**Energy above the bulk across a set of sheets that contain iodine**

Which of 12 sheets that contain iodine has an energy above the bulk of 0.330 J/m², within 0.006 J/m²? The energy above the bulk is calculated with SevenNet-0+D3(BJ) in SevenNet, one candidate at a time. The following table gives each candidate with its mean nearest-neighbour distance, taken from earlier calculations.

```
candidate          form  mean nearest-neighbour distance (Å)
LaBiI2O2       2 layers                               2.7206
BiI3           2 layers                               3.0916
HfIN       single layer                               2.4410
LaYI2O2        2 layers                               2.6485
LaYGeI2        3 layers                               3.0537
ZnI2           2 layers                               2.6332
CdI2           3 layers                               3.0029
CdI2O6         2 layers                               1.9052
Zn2PI      single layer                               2.4167
SbI3           2 layers                               3.0302
SrIF       single layer                               2.8192
SbAsI6     single layer                               2.9118
```

The choice is guided by earlier results for sheets that contain iodine, in which a larger mean nearest-neighbour distance mostly coincides with a lower energy above the bulk.

For the first candidate, SbAsI6, the energy above the bulk comes out as 0.215 J/m².

Being below the target, this calls for a smaller mean nearest-neighbour distance. LaBiI2O2, at 2.7206 Å, gives 0.327 J/m².

This crystal meets the target of 0.330 J/m² within the tolerance, and the search stops.